For BeGeP2 (I-42d), we look for the strain along [001] under uniaxial stress that brings the mean nearest-neighbour distance to 2.2132 Å, within 0.0010 Å. Each setting is calculated with PBEsol, using GPAW. Only the following settings can be run: -3, -1.5, 0, +1.5 and +3 %.

We start at 0 % and obtain 2.2039 Å.

Current value: too low. Because stretching a crystal usually moves its atoms apart, the search moves toward +3 %. Result: 2.2160 Å.

Between 0 % and +3 % the value passes the target, so the next setting is +1.5 %. The result is 2.2096 Å.

No available setting meets the tolerance. The target 2.2132 Å falls between the results of the neighbouring settings +1.5 % and +3 %. Of these, +3 % comes closest, at 2.2160 Å. Drawing a straight line between the two results, the target would be reached at about +2.3 %.